Finding a crystal with a target substitution energy among antimony-doped crystals that contain carbon

Using PET-OMAD-S in UPET 0.3.1, we compute the substitution energy of 12 antimony-doped crystals that contain carbon one by one until a candidate reaches 0.7 eV within 0.1 eV. Earlier calculations provide the distance to the site's neighbours of each candidate, listed in the following table.

\begin{tabular}{lrrr}
\hline
candidate & crystal structure & defect & mean distance to neighbours (Å) \\
\hline
Ge4SnC & P3m1 & Sb-doped, cell of 24 atoms & 2.6016 \\
Si4GeC & P3m1 & Sb-doped, cell of 24 atoms & 2.4027 \\
Ge6SnC & P3m1 & Sb-doped, cell of 32 atoms & 2.3390 \\
Ge3C & P-3m1 & Sb-doped, cell of 32 atoms & 2.5300 \\
Si2GeC & P3m1 & Sb-doped, cell of 36 atoms & 2.4649 \\
Si5Ge3C2 & R3m & Sb-doped, cell of 30 atoms & 2.5594 \\
Si6SnC & R3m & Sb-doped, cell of 32 atoms & 2.4542 \\
Si3C & R3m & Sb-doped, cell of 28 atoms & 2.5491 \\
TaNbW2C4 & P3m1 & Sb-doped, cell of 32 atoms & 2.2978 \\
SiC & P3m1 & Sb-doped, cell of 40 atoms & 2.0540 \\
HfSiC2 & P6\_3mc & Sb-doped, +0.8\% biaxial strain in the (0001) plane, cell of 32 atoms & 2.1553 \\
Si4GeC5 & I-4 & Sb-doped, cell of 40 atoms & 2.0828 \\
\hline
\end{tabular}

The choice of candidates follows a trend seen in earlier results for antimony-doped crystals that contain carbon. In these, a larger distance to the site's neighbours usually comes with a lower substitution energy.

1. Our first calculation, for Sb-doped Si6SnC, gives 0.3 eV.
2. The value falls short of the target. We therefore choose Sb-doped Si4GeC, whose distance to the site's neighbours is smaller at 2.4027 Å, and obtain 0.7 eV.

This crystal fulfils the criterion, which concludes the search.